Which pressure gives MgAgAuSn (F-43m) the wanted lattice parameter a

The target was a lattice parameter a of 6.715 Å for MgAgAuSn (F-43m), within 0.005 Å, reached by varying the pressure. The calculations used r2SCAN in VASP. Runs were possible only at 0, 1.5, 3 and 4.5 GPa.

At 0 GPa, the first run gave 6.753 Å. The value so far was too high. Since pressure usually shortens the lattice parameters, the next run used 3 GPa, which gave 6.679 Å. A straight line through the two latest runs gave about 1.5 GPa for the target, so the next run was at 1.5 GPa, the closest available. It gave 6.714 Å. The tolerance was met at this point, and the search for 6.715 Å was complete.